Finding the biaxial strain in the (001) plane that gave Nb3W4Mo (Cmm2) a set in-plane stress

Goal: an in-plane stress of -6.1 GPa (within 0.8 GPa) for Nb3W4Mo (Cmm2), to be reached by adjusting the biaxial strain in the (001) plane. All runs used vdW-DF in SIESTA 5.4.2. The runs were limited to -2, -1, +1 and +2 %. No other settings were possible.

Run 1 was made at -1 % and gave -3.9 GPa. The value so far was too high. Since more stretching needs more tensile stress, the next run used -2 %, on the side this pointed to, and gave -8.1 GPa. The search ended without a match. The target, -6.1 GPa, lay between the results for -2 % and -1 %, two neighbouring settings, yet both missed it by more than the tolerance. -2 % came closest at -8.1 GPa. Linear interpolation put the target at roughly -1.5 %.